This search covers 11 crystals of space group Amm2 and looks for an effective electron mass of 0.38 mₑ within 0.03 mₑ, using PBEsol as implemented in SIESTA 5.4.2 for one candidate after another. Keep in mind that the geometries were taken from a PBE relaxation done beforehand.

Before starting, it helps to have the band gap of each candidate at hand. These values come from earlier calculations:

| candidate | band gap (eV) |
|---|---|
| KLaSn2O6 | 0.841 |
| RbLaZrHfO6 | 3.072 |
| RbLaHf2O6 | 3.343 |
| KZr2AlO6 | 3.248 |
| ScInN2 | 0.813 |
| Mg2ZnGeO4 | 1.260 |
| MnCd3S4 | 0.659 |
| Sr2Bi2BrClO4 | 3.166 |
| Cs2LiSbBr6 | 0.419 |
| Zr3HfO8 | 4.043 |
| NaLaHf2O6 | 3.600 |

Earlier results for crystals of space group Amm2 show that those with a larger band gap mostly have a larger effective electron mass. We use this to guide the choice among the candidates.

We begin with Mg2ZnGeO4 and obtain 0.77 mₑ.

The result is above the target. We move to a smaller band gap and pick Cs2LiSbBr6 (0.419 eV), which gives 0.14 mₑ.

A straight line through the last two results puts the target at a band gap of about 0.739 eV. Of the candidates left, ScInN2 comes nearest (0.813 eV), and it gives 0.36 mₑ.

That meets the target of 0.38 mₑ within the tolerance, and the search stops here.